The aim is to find, among 12 crystals that contain antimony, one with a Young's modulus of 102.4 GPa within 3.0 GPa. Candidates are calculated one by one using MACE-MPA-0 in MACE.

Earlier calculations give the following values of mean nearest-neighbour distance for the candidates.

```
candidate    structure  mean nearest-neighbour distance (Å)
Cu3Au3Sn5Sb       P3m1                                 2.71
AlIn2Sb2P        I-4m2                                 2.65
Al3SbAs2          Cmcm                                 2.64
Al4Sb2AsP         Ama2                                 2.46
Rh3IrSb4Se4         R3                                 2.58
BaSrBi5Sb       P4/mmm                                 3.57
GaB3SbAs3         Ima2                                 2.17
Ba3SrBiSb         Imm2                                 3.58
La2Tl2Sb2O        Imm2                                 2.73
Al2InSb2As          Cm                                 2.59
PaSb2           P4/nmm                                 3.11
Al2GaSbN4           Pm                                 1.96
```

Earlier results for crystals that contain antimony show that those with a larger mean nearest-neighbour distance mostly have a lower Young's modulus, and this guides the choice of the next candidate.

We begin with Rh3IrSb4Se4, which gives 163.5 GPa. Since the value is too high, BaSrBi5Sb is tried next because of its larger mean nearest-neighbour distance of 3.57 Å. Its result is 34.1 GPa. A straight line through the last two results puts the target at a mean nearest-neighbour distance of about 3.05 Å. Of the remaining candidates, PaSb2 comes closest (3.11 Å), and it gives 99.7 GPa. The value is close enough to 102.4 GPa, so this is the crystal required.